### Selecting one of the crystals of space group Cmmm that contain germanium by its volume per atom

A crystal with a volume per atom of 16.4 Å³, within 0.6 Å³, is sought among 14 crystals of space group Cmmm that contain germanium. One candidate at a time is calculated with PBE in VASP. The candidates and their known mean atomic masses are listed below.

| candidate | mean atomic mass (u) |
|---|---|
| PtSi3Ge2 | 71 |
| HoGeF4 | 52 |
| SiGe2C2 | 39 |
| Ge2Sb2Se | 94 |
| NiGe | 66 |
| TaRuGe3 | 100 |
| Ge3SnO8 | 39 |
| SiGe4 | 64 |
| GeF5 | 28 |
| Ge2F3 | 40 |
| SiGeO4 | 27 |
| GeSn5 | 111 |
| Si4Ge | 37 |
| GeSn2O3 | 60 |

We rely on a trend found in earlier results for crystals of space group Cmmm that contain germanium. A higher mean atomic mass there mostly comes with a larger volume per atom. This trend informs which candidate to try.

The first candidate is Ge2Sb2Se, with a volume per atom of 24.1 Å³.

This result is too high, so the next candidate should have a lower mean atomic mass. It is HoGeF4, with a mean atomic mass of 52 u, and gives 19.9 Å³.

Too high a result calls for a lower mean atomic mass. The candidate Si4Ge, at 37 u, gives 18.2 Å³.

Since the value is too high, GeF5 is taken next for its lower mean atomic mass of 28 u. The result is 10.9 Å³.

By the search rule and the results so far, the wanted crystal should have a mean atomic mass from 28 u to 37 u. Among the untried candidates, none has a mean atomic mass in this range. The search therefore ends here. The closest result is 18.2 Å³, obtained for Si4Ge.